### A search of crystals of three elements by density

The goal is to find which of 12 crystals of three elements has a density of 15.13 g/cm³, within 0.40 g/cm³. The density is calculated with SevenNet-0 in SevenNet, one candidate at a time.

For all candidates, the mean atomic mass is already available. The following table lists it.

```
candidate                  mean atomic mass (u)
Au2PdPt (P2/m)                              174
In7Au4Pd (P-43m)                            142
Rb3CuO2 (R-3c)                               59
CaSnO3 (cubic perovskite)                    41
WGeO5 (Pmc2_1)                               48
Zn3GeO4 (R3m)                                42
Nb3VC4 (Pm-3m)                               47
CoPtO2 (R-3m)                                72
ScGa2Ni2 (I4/mmm)                            60
Ce2InNi2 (P4/mbm)                           102
GaTlSe2 (I4/mcm)                            108
TaCrC2 (R-3m)                                64
```

Among crystals of three elements, a higher mean atomic mass mostly goes with a higher density. This is known from earlier results. It helps us choose the next candidate.

1. First, Nb3VC4 is calculated. The result is 7.15 g/cm³.
2. The last result is below the target. So I looked for a higher mean atomic mass. In7Au4Pd has a mean atomic mass of 142 u and gives 9.81 g/cm³.
3. Since the value is too low, the search moves to a higher mean atomic mass. The next candidate is Au2PdPt, with 174 u. It gives 17.18 g/cm³.

After three runs, no matching crystal was found. The search rule and the earlier results set the expected mean atomic mass between 142 u and 174 u. However, no untried candidate has a mean atomic mass in this interval. The nearest result belongs to Au2PdPt, with a value of 17.18 g/cm³.